# Finding the strain along [010] under uniaxial stress that gives LiNbO3 (C2/m) a chosen volume per atom

Using r2SCAN+rVV10 in the unnamed plane-wave code, we search for the strain along [010] under uniaxial stress at which the volume per atom of LiNbO3 (C2/m) comes to 11.842 Å³, allowing a deviation of 0.007 Å³. The calculations cover only the settings -0.5, 0, +0.5 and +1 %.

At +0.5 %, the starting point, the calculation yields 11.799 Å³.

The value so far is too low. Since stretching a crystal usually gives it more volume, the next run moves to +1 %, which gives 11.844 Å³. This lies within the tolerance, and the search ends after two runs.